We search 14 crystals that contain titanium for one with a density of 16.8 g/cm³ to within 0.5 g/cm³, running EAM calculations in LAMMPS 22 Jul 2025 one candidate at a time. For every candidate, the mean atomic mass is already known and listed here.

| candidate | mean atomic mass (u) |
|---|---|
| Ti3Ag (Cu3Au type) | 62.9 |
| TiTaCo6 (P4/mmm) | 72.8 |
| TiAu7Pt (Imm2) | 180.2 |
| TiTaCo (P3m1) | 95.9 |
| TiTa (P3m1) | 114.4 |
| Ti5Ta (P-62m) | 70.0 |
| TiCo2Pd (P4mm) | 68.0 |
| TiAl3Pt (P3m1) | 64.8 |
| TiAu4Pt4 (Cm) | 179.6 |
| TiCoNiCu (P4mm) | 57.3 |
| Ti2TaCo8Mo (P3m1) | 70.3 |
| Ti2TaW3 (P3m1) | 138.0 |
| ZrTiW12 (Cmmm) | 167.5 |
| TiCu2Ag (Heusler) | 70.7 |

In earlier results for crystals that contain titanium, mean atomic mass and density mostly rise together: a higher mean atomic mass tends to mean a higher density.

1. We start with Ti3Ag, whose density comes out as 5.8 g/cm³.
2. With the result below the target, the next choice is TiAu4Pt4, which has a higher mean atomic mass of 179.6 u. Its result is 18.5 g/cm³.
3. Drawing a straight line through the two latest results suggests a mean atomic mass of about 164.0 u. The closest remaining candidate is ZrTiW12 (167.5 u), which gives 17.1 g/cm³.

That matches the target of 16.8 g/cm³, so this is the crystal we were looking for, found after three runs.